Calculations with rSCAN in VASP 6.6.1 were made for one candidate after another, to find among 10 crystals of space group P4/mmm one with a density of states near the Fermi level of 0.553 states/eV per atom within 0.010 states/eV per atom. Structural relaxation had been carried out earlier with a different method, PBE. For all candidates, the mean atomic mass had been known in advance:

| candidate | mean atomic mass (u) |
|---|---|
| Sr2TiNbO6 | 41.20 |
| MnFe3 | 55.62 |
| Ba2TiVO6 | 46.95 |
| Ba2ZrVO6 | 51.28 |
| AgBiSe2 | 118.70 |
| Mn2NiAg | 69.11 |
| Ba2HfVO6 | 60.01 |
| ZrWN2 | 75.77 |
| HfWN2 | 97.59 |
| TiWN2 | 64.93 |

Among crystals of space group P4/mmm, a higher mean atomic mass had mostly gone with a higher density of states near the Fermi level in earlier results, and the candidates were chosen accordingly.

Ba2HfVO6 was calculated first and gave 0.205 states/eV per atom. Since the value was below the target, the search moved to a higher mean atomic mass with ZrWN2, at 75.77 u, which gave 0.547 states/eV per atom. This was the crystal that had been looked for, and the search ended.